**Which of the crystals that contain antimony has the wanted effective hole mass?**

The task is to find, among 10 crystals that contain antimony, a crystal whose effective hole mass is 0.33 mₑ, to within 0.06 mₑ. Each candidate is calculated in turn with GLLB-SC in GPAW. The crystal structures were relaxed beforehand with r2SCAN+D3(BJ), a different method from the one used for these values. Earlier calculations already give the band gap of each candidate, as listed in the table below.

```
candidate       structure  band gap (eV)
SbI3                  R-3           3.19
Sb2O3               Fd-3m           5.10
BiSb3Se6               Cm           0.45
Sc4Sb3AsTe4Se8        R3m           0.99
SbAsS3               C2/m           1.41
Bi3SbS6                Cm           1.84
BiSbS3                 Cm           1.83
Sb4Te2Se3S             Cm           0.83
BiSb3Te6               Pm           0.65
BiSb2AsS6              Cm           1.61
```

Since earlier results for crystals that contain antimony show that a larger band gap mostly goes with a larger effective hole mass, we can use the band gap to guide the choice. The search starts with Sb4Te2Se3S, which gives 0.70 mₑ. Too high. BiSb3Se6, with a smaller band gap of 0.45 eV, comes next. It yields 0.27 mₑ. With this result the search ends: this crystal is the one that was looked for.